Pressure needed for a given mean nearest-neighbour distance in ZnAu (CsCl type)

At what pressure is the mean nearest-neighbour distance of ZnAu (CsCl type) equal to 2.66 Å, within 0.01 Å? LDA calculations in GPAW 26.7.0 give the answer. Runs are possible only at the following settings: 0, 5, 10 and 15 GPa.

First run: 0 GPa, result 2.69 Å.

The value so far is too high. Since pressure usually brings the atoms closer together, the next setting is 5 GPa. It gives 2.66 Å.

The target is met at 5 GPa, with 2.66 Å.